## Selecting crystals that contain indium by their formation energy

Calculations with HSE06 in the unnamed plane-wave code were used to find which of 12 crystals that contain indium has a formation energy of -0.9433 eV/atom, within 0.0300 eV/atom. We calculated one candidate at a time. The candidates and their known mean atomic mass are listed below.

| candidate | mean atomic mass (u) |
|---|---|
| In3AgAs2Se2 (P-4m2) | 95 |
| InCuSeS (Cc) | 72 |
| AlIn5Sb3As3 (P3m1) | 99 |
| Li2InBS4 (I-4) | 33 |
| In8CoCuPd2 (I4/mmm) | 104 |
| InAu2PdSb (P3m1) | 147 |
| ZrInNi2 (P6_3/mmc) | 81 |
| Ga4InAs4N (R3m) | 71 |
| AlGaIn2As4 (R3m) | 78 |
| InMo3 (P4/mmm) | 101 |
| InAu4Pd7 (P-43m) | 137 |
| InNiSn (I4/mmm) | 97 |

Earlier results for crystals that contain indium show that those with a higher mean atomic mass mostly have a higher formation energy. This trend guides the choice of candidates.

We started with In8CoCuPd2, which gave -0.2266 eV/atom. To lower the result, the next candidate needed a lower mean atomic mass. Li2InBS4, with 33 u, gave -0.9591 eV/atom. It is therefore the crystal that was looked for. The search required two runs.